Problem: find the strain along [0001] under uniaxial stress for which the calculated band gap of MgZn2CdS4 (P3m1) lies within 0.010 eV of 1.634 eV. Method: PBEsol, in Quantum ESPRESSO 7.5. Only the following settings are available for runs: -3, -1.5, 0, +1.5 and +3 %.

Starting at 0 %, we find 1.587 eV. We are below the target and do not yet know in which direction the value rises, so a second run is made at +1.5 %. It yields 1.530 eV.

Drawing a straight line through the last two results, we expect the target near -1.2 %. We run at -1.5 %, the closest setting available, and obtain 1.640 eV. This result is close enough to the target of 1.634 eV, and we stop here after three runs.

It helps to see all the runs together. The table gives them in the order in which they were done.

| strain (%) | band gap (eV) |
|---|---|
| 0 | 1.587 |
| 1.5 | 1.530 |
| -1.5 | 1.640 |